### Locating a crystal of specified band gap among crystals that contain niobium

Candidates are drawn from 13 crystals that contain niobium, and for each in turn the band gap is calculated with PBE0 in VASP. The aim is a value of 3.399 eV, within 0.200 eV. Structural relaxation had been carried out earlier with PBEsol.

The mean atomic mass of each candidate is already known and is listed below.

```
candidate       structure  mean atomic mass (u)
NbO2F                Amm2                  36.0
NbSn2SbO6            Amm2                  54.8
K2TaNbO6            Fm-3m                  44.8
ScNbGe2O8           I-4m2                  34.3
LaScNb2O8             I-4                  41.5
NbTe4              P4/mcc                 120.7
NbFeSb       half-Heusler                  90.2
LaNbO4              P-4m2                  49.3
NaNbAg2Te4          I-42m                 105.3
NbBiO4               Cmmm                  61.0
TaNb3Bi2As2            Cm                 128.4
TaNbO5                 Pm                  50.6
NbInC2             P6_3mc                  57.9
```

In earlier results for crystals that contain niobium, those with a higher mean atomic mass have mostly shown a smaller band gap. The search makes use of this.

The first candidate is NbFeSb, with a band gap of 1.976 eV.

The value lies below the target, so NbBiO4, whose mean atomic mass of 61.0 u is lower, is calculated next, giving 2.998 eV.

A straight line through the last two results puts the target at a mean atomic mass of about 49.5 u. Of the candidates left, LaNbO4 comes nearest (49.3 u), and it gives 3.525 eV.

That result is within the tolerance, and this crystal is therefore the one sought.